### Finding the strain along [0001] under uniaxial stress that gives Ga5InAsP5 (P3m1) a chosen density

Suppose we want the density of Ga5InAsP5 (P3m1) to be 4.46 g/cm³, within 0.01 g/cm³. At which strain along [0001] under uniaxial stress does this happen? We find out through calculations with PET-MAD-S 1.6+D3(BJ), run in UPET. Only -1, 0, +1 and +2 % are available as settings for the runs, and any answer must be chosen from among them.

At 0 %, the starting point of the search, the result is 4.52 g/cm³. Since the result so far is too high and since stretching a crystal usually lowers its density, the sensible next step is +2 %. Running it gives 4.46 g/cm³. This is close enough to 4.46 g/cm³ to count as a match, so no further runs are needed. In total we made two runs.